The aim is to find the biaxial strain in the (110) plane at which Zr3HfO8 (P-42m) has a band gap of 4.12 eV, to within 0.01 eV. The runs use PBE in CP2K. Relaxation of the structures was done separately, with PBEsol. Keep in mind that runs are restricted to -3, -2, -1 and 0 %.

At 0 %, the result is 4.22 eV. Too high on the first run, at the edge of the range. Only one direction is left to search. With -2 %, the result is 4.12 eV. This meets the target, and we stop.